Among 10 crystals of space group P4/mmm that contain sulfur, we look for one whose mean nearest-neighbour distance equals 2.9797 Å to within 0.0200 Å. The mean nearest-neighbour distance is calculated with PBE in the unnamed plane-wave code, one candidate after another. As a guide, the following table gives the known mean atomic mass of each candidate.

```
candidate  mean atomic mass (u)
SrEuS2                     75.9
MgHgS2                     72.3
MgZn3Sb2S                  70.9
CdHgTeS                   118.2
Mg2SeS                     39.9
Na4Cd2CS2                  43.7
LuScS2                     71.0
MgZnS2                     38.5
Sn2TeS                     99.3
BaSnSO2                    64.0
```

Earlier results for crystals of space group P4/mmm that contain sulfur show that those with a higher mean atomic mass mostly have a larger mean nearest-neighbour distance, and this guides our choice among the candidates. The search opens with MgZn3Sb2S, whose calculated mean nearest-neighbour distance is 2.7010 Å. As the last result is too low, we pick Sn2TeS, whose mean atomic mass of 99.3 u is higher, and find 3.0817 Å. Since the result is too high, SrEuS2 comes next. Its mean atomic mass of 75.9 u is lower. The calculation gives 2.9813 Å. With this result inside the tolerance, we have found the crystal we were looking for.